We now ask which of 16 crystals that contain oxygen has a band gap of 1.51 eV, within 0.20 eV. The band gap is calculated with N12 in VASP 6.6.1, one candidate at a time.

Earlier calculations provide the formation energy of every candidate, which we collect here.

| candidate | formation energy (eV/atom) |
|---|---|
| Li2O (rutile) | -1.6903 |
| MgHfO3 (R3c) | -3.1721 |
| ZrO2 (rutile) | -3.3791 |
| ZrO2 (I4_1/amd) | -3.4166 |
| Rb2KTaNb2O9 (P3m1) | -2.4853 |
| BaPdO3 (P6_3/mmc) | -1.3861 |
| MgSiO3 (R3c) | -2.6648 |
| TiZn2GeO6 (R3) | -1.9607 |
| As2SeO2 (I4/mmm) | -0.4754 |
| BaZn3O4 (Cmmm) | -1.5066 |
| BeCu3O4 (P-43m) | -0.9256 |
| Zr2SiGeO8 (I-4) | -2.8587 |
| TiZn2PbO6 (R3) | -1.6746 |
| ZrTiZn2O6 (R3) | -2.4417 |
| ZrO2 (Pbcn) | -3.3990 |
| AlGaAu2O4 (R-3m) | -1.5143 |

The choice is guided by what earlier results show for crystals that contain oxygen. Within this group, a higher formation energy mostly comes with a smaller band gap. Our starting candidate is ZrO2 (rutile). Its band gap turns out to be 3.70 eV. That lies above the target, so we look for a higher formation energy. The choice is ZrTiZn2O6, whose formation energy is -2.4417 eV/atom, and the result is 3.16 eV. Since the value is too high, the next candidate should have a higher formation energy. We take Li2O, with -1.6903 eV/atom, which gives 3.52 eV. For Li2O, the value went the wrong way, contrary to the rule of thumb. The formation energy evidently does not decide everything, and the search goes on. We are above the target, and a crystal with a higher formation energy comes next: BeCu3O4, at -0.9256 eV/atom. Its result is 0.00 eV. From a linear estimate based on the last two runs, the target should lie at a formation energy near -1.2536 eV/atom. The closest candidate left is BaPdO3, with -1.3861 eV/atom. Its result is 1.50 eV. This is close enough to the target, so we have found the crystal in question.